Using Quantum ESPRESSO at the PBEsol level, I search for the biaxial strain in its plane that brings the mean nearest-neighbour distance of VBrO (single layer) to 2.150 Å, with a tolerance of 0.001 Å. Only the settings -0.75, 0, +0.75 and +1.5 % could be computed, so the answer has to be chosen from among them.

The initial run at 0 % gives a value of 2.131 Å.

At this point my result was too low. It is known that stretching a crystal usually moves its atoms apart, so the next setting I chose was +0.75 %, and it yielded 2.140 Å.

A straight line through the last two runs reaches the target at about +1.58 %. The nearest available setting is +1.5 %, which gives 2.150 Å.

The result agrees with 2.150 Å within the tolerance, which concluded the search. In total I made three runs.